Among 9 crystals of space group Pnnm, a crystal is sought whose mean nearest-neighbour distance is 2.538 Å, within 0.010 Å. Each candidate is calculated in turn with r2SCAN+rVV10, using VASP. The table below gives the known mean atomic mass of every candidate.

```
candidate  mean atomic mass (u)
RuAs2                     83.64
FeSe2                     71.26
PbO2                      79.73
FeTe2                    103.68
FeS2                      39.99
RuSe2                     86.34
RuP2                      54.34
RuSb2                    114.86
NiAs2                     69.51
```

Earlier results for crystals of space group Pnnm show that those with a higher mean atomic mass mostly have a larger mean nearest-neighbour distance. This guides the choice of candidates.

The search begins with NiAs2. Its mean nearest-neighbour distance is calculated as 2.340 Å.

The result falls short of the target, so the search turns to a higher mean atomic mass. With FeTe2, whose mean atomic mass is 103.68 u, the value is 2.543 Å.

This crystal is the one sought, and the search ends here.